# Screening crystals that contain selenium for a wanted density

This search goes through 12 crystals that contain selenium to find one with a density of 6.8 g/cm³, within 0.1 g/cm³. The density is calculated for one candidate at a time, using LDA in the unnamed plane-wave code.

Here are the candidates with their known mean atomic mass:

| candidate | mean atomic mass (u) |
|---|---|
| InSe (R3m) | 97 |
| Na3HSe (Pm-3m) | 30 |
| Nb4GaSe8 (F-43m) | 83 |
| CdSe (wurtzite) | 96 |
| InSe (C2/m) | 97 |
| YSe (rock salt) | 84 |
| SiSe2 (Ibam) | 62 |
| LaSe (rock salt) | 109 |
| CdSe (zinc blende) | 96 |
| InSe (P6_3/mmc) | 97 |
| BaSeO (I4mm) | 77 |
| VSe2 (CdI2 type) | 70 |

Among crystals that contain selenium, a higher mean atomic mass has mostly gone together with a higher density in earlier results, which helps guide the choice here.

The first candidate, InSe (R3m), gives 5.8 g/cm³. Since that falls short, we go for a higher mean atomic mass. LaSe, with a mean atomic mass of 109 u, gives 6.8 g/cm³. So this crystal matches within the tolerance, and the search stops here.